The study seeks the biaxial strain in the (0001) plane at which MgCdSn2O6 (R3) has a minimum direct gap of 3.204 eV, within 0.020 eV. We run HSE06@PBE in GPAW to find it. Before these calculations, we relax the crystal structures with PBE. Runs are available at -2, -1, 0, +1 and +2 % and at no other setting.

The search begins at +1 %, which gives 3.098 eV. Too low so far. Lacking a direction from a single run, we calculate at 0 % and obtain 3.201 eV. That meets the target of 3.204 eV within the tolerance, and the search stops after two runs.